The task is to find which of 13 crystals of three elements has an elastic constant C11 of 112.9 GPa, within 10.0 GPa. For this, the elastic constant C11 of one candidate after another is calculated with r2SCAN, using VASP 6.6.1. Before the search is started, the known values of volume per atom for the candidates are listed, taken from earlier calculations.

| candidate | structure | volume per atom (Å³) |
|---|---|---|
| Sc3InN | Pm-3m | 17.78 |
| ScNiSb | half-Heusler | 18.77 |
| ScNiBi | half-Heusler | 20.02 |
| BPO4 | I-4 | 10.53 |
| B4P3N | P-43m | 10.14 |
| Ca4P2O | I4/mmm | 21.76 |
| MgBi2O6 | P4_2/mnm | 12.76 |
| K2NiCl4 | P4/mmm | 28.36 |
| BaAlPb | P-6m2 | 33.80 |
| Ti3AlC2 | P6_3/mmc | 12.69 |
| Al4P3N | P-43m | 17.37 |
| Ga2InAs3 | P3m1 | 24.65 |
| VNiSi | half-Heusler | 13.47 |

From earlier results it is known that, for crystals of three elements, the elastic constant C11 is mostly lower when the volume per atom is larger. This rule, which is limited to crystals of three elements, is followed here.

The calculation is first made for MgBi2O6, giving 174.3 GPa. The result lies above the target. For this reason Al4P3N is taken next, as its volume per atom is larger (17.37 Å³). A value of 167.1 GPa is obtained. This result is too high, so a crystal with a larger volume per atom is chosen next: Ca4P2O, whose volume per atom is 21.76 Å³. It gives 150.2 GPa. A linear estimate from the last two results gives a volume per atom of about 31.45 Å³ for the target. Among those left, BaAlPb is nearest with 33.80 Å³. It gives 74.2 GPa. By a linear estimate through the last two points, a volume per atom of about 27.67 Å³ would be needed. Of the candidates not yet calculated, K2NiCl4 comes nearest, at 28.36 Å³, and its result is 35.3 GPa. The result for K2NiCl4 has moved away from the target, against the rule of thumb. So volume per atom is not all that counts, and the search is continued. A smaller volume per atom should bring the value up, so Ga2InAs3 is chosen, with 24.65 Å³. Its result is 118.6 GPa. This crystal is therefore the one that was looked for, and the search is complete.